### A step-by-step screen of crystals of space group P3m1 for a wanted Debye temperature

Here we search among 9 crystals of space group P3m1 for a crystal with a Debye temperature of 318 K, give or take 10 K. Each candidate is calculated separately with PET-MAD-S 1.6 in UPET. For each candidate we also know the volume per atom from previous calculations. These values are collected in the following table.

```json
[
  {"candidate": "Ga5InSb4As2", "volume per atom (Å³)": 27.81},
  {"candidate": "Mg2Zn4Se3S3", "volume per atom (Å³)": 22.19},
  {"candidate": "TaVC", "volume per atom (Å³)": 12.37},
  {"candidate": "CuAgIrRu", "volume per atom (Å³)": 14.24},
  {"candidate": "Ga8Sb3As2P3", "volume per atom (Å³)": 24.01},
  {"candidate": "GaCuSeS", "volume per atom (Å³)": 20.62},
  {"candidate": "Si2GeSnC2", "volume per atom (Å³)": 15.43},
  {"candidate": "NbVCO", "volume per atom (Å³)": 10.08},
  {"candidate": "CdHgSeS", "volume per atom (Å³)": 27.51}
]
```

For crystals of space group P3m1, earlier results suggest that a larger volume per atom usually goes together with a lower Debye temperature. This gives us a useful hint about which candidate to try next.

To get started, we calculate Ga5InSb4As2 and obtain 258 K.

To bring the value up toward the target, we pick a crystal with a smaller volume per atom, namely Ga8Sb3As2P3 with 24.01 Å³. It yields 314 K.

That is close enough to 318 K, which makes this crystal the one we wanted. We needed two runs to find it.